Among 10 crystals of space group Pmm2, the aim was to find one with a maximum zone-centre phonon frequency without LO shift of 329 cm⁻¹ within 40 cm⁻¹. The maximum zone-centre phonon frequency without LO shift was calculated for one candidate at a time with GFN1-xTB in tblite. The following table gives the mean atomic mass of each candidate, which was available beforehand.

\begin{tabular}{lr}
\hline
candidate & mean atomic mass (u) \\
\hline
AlGa5As4P2 & 61 \\
InB7P4N4 & 23 \\
TiW2MoS8 & 64 \\
Al5InP6 & 36 \\
TaW3S8 & 82 \\
Ga4SbAsP2 & 67 \\
AlB7P4N4 & 18 \\
TiMo3Se8 & 81 \\
Si5Sn3 & 62 \\
AlB3PN3 & 17 \\
\hline
\end{tabular}

Among crystals of space group Pmm2, earlier results showed that the maximum zone-centre phonon frequency without LO shift was mostly lower where the mean atomic mass was higher, and candidates were chosen accordingly.

Starting with Al5InP6, we obtained 400 cm⁻¹.

Since the value exceeded the target, the next candidate had a higher mean atomic mass. This was AlGa5As4P2 (61 u), which gave 347 cm⁻¹.

This crystal met the requirement, and the search ended after two runs.